Screening antimony-doped crystals for a given change in volume per atom

Target: a change in volume per atom of 3.36 %, within 0.20 %. Candidates: 11 antimony-doped crystals. Method: PBEsol in the unnamed code, one candidate per run.

Earlier calculations give the distance to the site's neighbours of each candidate:

```
candidate   crystal structure                      defect  mean distance to neighbours (Å)
In2AsP                 Pmn2_1  Sb-doped, cell of 32 atoms                            2.769
Al2SiGeO7                  Cm  Sb-doped, cell of 44 atoms                            1.948
PdSe2                    Pa-3  Sb-doped, cell of 24 atoms                            2.629
MgSiN2                 Pna2_1  Sb-doped, cell of 32 atoms                            2.399
Ti3GeC2              P6_3/mmc  Sb-doped, cell of 48 atoms                            2.933
BaRuO3               P6_3/mmc  Sb-doped, cell of 30 atoms                            2.001
Bi                       R-3m  Sb-doped, cell of 32 atoms                            3.228
CuAg5Sn2                   Pm  Sb-doped, cell of 32 atoms                            2.945
Si2Ge3SnN8                R3m  Sb-doped, cell of 28 atoms                            2.103
Pb7Te2S5                 C2/m  Sb-doped, cell of 28 atoms                            2.874
Si3Ge5Sn2                  C2  Sb-doped, cell of 30 atoms                            2.655
```

The choice of the next candidate follows a trend from earlier results for antimony-doped crystals: where the distance to the site's neighbours is larger, the change in volume per atom is mostly smaller. The calculation for Sb-doped Ti3GeC2 comes first and yields 0.96 %. The value is too low. The candidate Sb-doped MgSiN2 has a smaller distance to the site's neighbours, 2.399 Å, and its result is 3.47 %. The search ends with this crystal.